Finding the biaxial strain in the (001) plane at which NiPtRu2 (P4mm) reaches a target volume per atom

The question here is the biaxial strain in the (001) plane at which the volume per atom of NiPtRu2 (P4mm) comes to 13.719 Å³, within 0.030 Å³. It is answered by calculations with PBE in VASP 6.6.1. Calculations can be done at -2.4, -1.2, 0, +1.2 and +2.4 % and at no other setting.

The first value, obtained at −1.2 %, is 13.413 Å³. It is known that stretching a crystal usually gives it more volume. With the current value too low, the search continues at 0 %, which yields 13.571 Å³.

By a linear estimate from the last two runs, the target lies at about +1.1 %. The next run is at +1.2 %, the nearest available setting, and gives 13.719 Å³. This agrees with 13.719 Å³ to within the tolerance, and the search is complete.